# Which of the crystals that contain barium came closest to the wanted mean nearest-neighbour distance

Which of 12 crystals that contain barium had a mean nearest-neighbour distance of 2.53 Å, within 0.04 Å? To find out, we calculated the mean nearest-neighbour distance of one candidate at a time, using PBEsol in GPAW 26.7.0. Before starting, we collected the known mean atomic mass of each candidate in a table.

```json
[
  {"candidate": "BaCa3O4", "structure": "C2/m", "mean atomic mass (u)": 40},
  {"candidate": "Ba3Te2Se", "structure": "P3m1", "mean atomic mass (u)": 124},
  {"candidate": "BaCo2As2", "structure": "I4/mmm", "mean atomic mass (u)": 81},
  {"candidate": "BaNaCeNbO6", "structure": "F-43m", "mean atomic mass (u)": 49},
  {"candidate": "BaSrTaSnO6", "structure": "P4mm", "mean atomic mass (u)": 62},
  {"candidate": "BaAs2", "structure": "P6/mmm", "mean atomic mass (u)": 96},
  {"candidate": "BaAl2Te4", "structure": "I422", "mean atomic mass (u)": 100},
  {"candidate": "Ba3ZrTi2O9", "structure": "Cmmm", "mean atomic mass (u)": 50},
  {"candidate": "BaPbH6", "structure": "R-3m", "mean atomic mass (u)": 44},
  {"candidate": "Ba2ScCu3O7", "structure": "Pmmm", "mean atomic mass (u)": 48},
  {"candidate": "Ba3Al2Sn2", "structure": "Immm", "mean atomic mass (u)": 100},
  {"candidate": "Ba3Ti2SnO9", "structure": "Cmm2", "mean atomic mass (u)": 51}
]
```

From earlier results we knew that, for crystals that contain barium, the mean nearest-neighbour distance mostly rose with the mean atomic mass. So when we needed a larger mean nearest-neighbour distance, we looked at candidates with a higher mean atomic mass. Our first calculation was for Ba3Ti2SnO9, which gave 2.11 Å. Too low. We moved to a crystal with a higher mean atomic mass and chose BaCo2As2, at 81 u. Its result was 2.51 Å. The value lay within the tolerance, so this crystal was the one, and the search was complete after two runs.